### Matching a desired band gap within a set of crystals that contain phosphorus

Suppose we need a crystal with a band gap of 1.3 eV, within 0.1 eV, from a set of 11 crystals that contain phosphorus. Calculations with HSEsol in VASP are done for one candidate after another. The crystal structures had been relaxed beforehand with PBEsol.

For each candidate, the mean atomic mass is known in advance, as listed here.

| candidate | structure | mean atomic mass (u) |
|---|---|---|
| Al2AsP | Cc | 40 |
| Ta3NbP4 | C2 | 95 |
| AlGaPN | P3m1 | 35 |
| AlBSbP | P3m1 | 48 |
| Ga3InP4 | P-43m | 56 |
| In4BiP3 | I-42m | 95 |
| Mg3P2 | P-3m1 | 27 |
| GaIn3P4 | Amm2 | 67 |
| BP | zinc blende | 21 |
| ZnGeAsP | P3m1 | 61 |
| Li3PO4 | Pmn2_1 | 14 |

In earlier results for crystals that contain phosphorus, the mean atomic mass and the band gap mostly move in opposite directions, those with a higher mean atomic mass having a smaller band gap. We follow this trend in choosing.

1. The first candidate is Ga3InP4, and its band gap comes out as 2.0 eV.
2. The result is too high. Following the rule of thumb, we pick GaIn3P4, which has a higher mean atomic mass of 67 u, and obtain 1.4 eV.

This is the crystal we wanted, and the search ended after two runs.